# A wanted density for Ni2TeS (R3m): finding the right biaxial strain in the (0001) plane

For Ni2TeS (R3m), a density of 7.18 g/cm³ is wanted, with a tolerance of 0.01 g/cm³. The biaxial strain in the (0001) plane is changed from run to run, and the density is calculated each time with LDA in CP2K 2026.2. For this question, the settings at which runs can be carried out are -3.6, -2.4, -1.2 and 0 %, and no others.

A value of 7.09 g/cm³ is found in the first run, which is made at 0 %. A value that is too low has been obtained. As stretching a crystal usually lowers its density, the next run is made at −1.2 %. This run yields 7.13 g/cm³. From the last two runs, a straight line gives about −2.7 % for the target. The closest available setting, −2.4 %, is chosen, and 7.18 g/cm³ is found. The result is close enough to the target, 7.18 g/cm³, and no further runs are needed. In total, three runs were made.